Picking out a crystal of wanted density from crystals that contain nickel

Target: a density of 6.5 g/cm³, within 0.1 g/cm³, from a pool of 12 crystals that contain nickel. Each run covers one candidate, using CHGNet 0.3.0 in the chgnet package. Below, every candidate appears with its known mean atomic mass.

\begin{tabular}{lrr}
\hline
candidate & structure & mean atomic mass (u) \\
\hline
ScNi2Si2 & I4/mmm & 44 \\
Al2CoNi & P4/mmm & 43 \\
MnFe2Ni & P4/mmm & 56 \\
CoNiGe2 & Pmc2\_1 & 66 \\
Al4Co3Ni & R3 & 43 \\
FeNi2O3 & P-3m1 & 37 \\
NiSe & R3m & 69 \\
In3Ni2Pd & Cmmm & 95 \\
MnNi2Sn & Heusler & 73 \\
La2TiNiO6 & P4/mmm & 48 \\
NiCO3 & R-3c & 24 \\
CoNiSiGe & Pmn2\_1 & 55 \\
\hline
\end{tabular}

The choice is guided by earlier results for crystals that contain nickel: where the mean atomic mass is higher, the density is mostly higher as well.

First up is Al2CoNi: 6.0 g/cm³. Below target, so we choose a higher mean atomic mass. La2TiNiO6 (48 u) gives 6.5 g/cm³. With 6.5 g/cm³, La2TiNiO6 reaches the target of 6.5 g/cm³. This took two runs.